Search for a target electronic permittivity among crystals of space group C2/m

The question is which of 12 crystals of space group C2/m has an electronic permittivity of 3.95, within 0.20. The electronic permittivity is calculated for one candidate at a time with PBEsol in VASP. Values of the minimum direct gap from earlier calculations are available for all candidates and are collected below.

```
candidate   minimum direct gap (eV)
Na5Br2Cl3                      4.48
CaMgC2N4                       4.19
AlGaInN3                       1.51
Sc2Al2InN5                     1.94
Sr2HfSnO6                      4.18
MgCd2C3N6                      2.57
HfSi2GeO8                      3.24
HfTiGe2O8                      1.44
Zn3CdF8                        2.98
NaN3                           4.33
TiGe3O8                        1.90
V2Zn2O7                        2.11
```

Earlier results show a trend for crystals of space group C2/m: those with a larger minimum direct gap mostly have a lower electronic permittivity. Candidates are chosen with this in mind.

The first calculation concerns Zn3CdF8. Its electronic permittivity comes out at 2.60.

Since the value falls short of the target, the next candidate should have a smaller minimum direct gap. The calculation for V2Zn2O7, whose minimum direct gap is 2.11 eV, gives 5.60.

A linear estimate through the last two points indicates a minimum direct gap of about 2.59 eV for the target. The remaining candidate nearest to this is MgCd2C3N6, at 2.57 eV, which gives 4.23.

The search is concluded without a match. On the basis of the results so far and the rule guiding the search, the desired crystal should have a minimum direct gap between 2.57 eV and 2.98 eV, yet none of the untried candidates falls within that interval. The closest result was that of MgCd2C3N6, at 4.23.